The task is to find the share of Si replaced by Sn that brings the band gap of Si3N4 (P6_3/m) to 3.0 eV within 0.2 eV. I use PBEsol in the unnamed code for each run. Only the following settings can be computed: 0, 16.7, 66.7 and 83.3 %.

Starting at 66.7 %, I get 1.1 eV.

This is too low, and one run does not tell me which way to go, so I try 83.3 %. It gives 0.5 eV.

A straight line through the last two runs reaches the target at about 14 %. The nearest available setting is 16.7 %, which gives 2.9 eV.

This satisfies the tolerance, so no further run is needed.